This search looks for the share of Cl replaced by F at which the Debye temperature of KCl (rock salt) equals 249 K, to within 5 K. All runs are done with PBEsol in VASP. The available settings are 0, 25, 75 and 100 %, and no others can be run.

At 75 %, the first value is 294 K.
The result is too high, but a single run does not show the direction. The next run, at 0 %, gives 235 K.
A linear estimate from the last two runs points to about 18 %. The closest setting on offer is 25 %. It gives 250 K.
This is within the tolerance. The search is complete.